The task is to find the share of Mg replaced by Zn at which MgO (rock salt) has a lattice thermal conductivity at 300 K of 11.7 W/(m K), within 0.9 W/(m K). The runs use PBEsol in VASP. At settings other than 0, 25, 50, 75 and 100 %, no runs are possible.

Starting at 100 %, the result is 9.8 W/(m K). Result of the first run: too low, at an extreme setting. That leaves the settings on one side only. Next: 50 %, which gives 17.7 W/(m K). With the target between the results at 50 % and 100 %, a setting in between, 75 %, gives 12.1 W/(m K). Here the result meets the target of 11.7 W/(m K) within the tolerance, and the search is finished. By interpolation, the setting for exactly 11.7 W/(m K) is about 79.3 %.

The table below collects every run from the steps above, in the order they were carried out.

```
share replaced (%)  lattice thermal conductivity at 300 K (W/(m K))
100                                                             9.8
50                                                             17.7
75                                                             12.1
```